At which strain along [111] under uniaxial stress does the minimum direct gap of Si3SnC4 (P-43m) reach 2.44 eV, within 0.01 eV? Calculations with G0W0@PBE in VASP are used to find out. Relaxation of the structures was done separately, with LDA, before the present calculations. No setting other than -3.6, -2.4, -1.2 and 0 % is available for a run.

At 0 %, the starting point, the result is 2.50 eV.

A value too high at the extreme setting leaves settings on one side only. Of these, -2.4 % comes next. Its result is 2.37 eV.

A straight line through the last two runs reaches the target at about -1.1 %. The nearest available setting is -1.2 %, which gives 2.44 eV.

The search ends here, after three runs. The result is within the tolerance.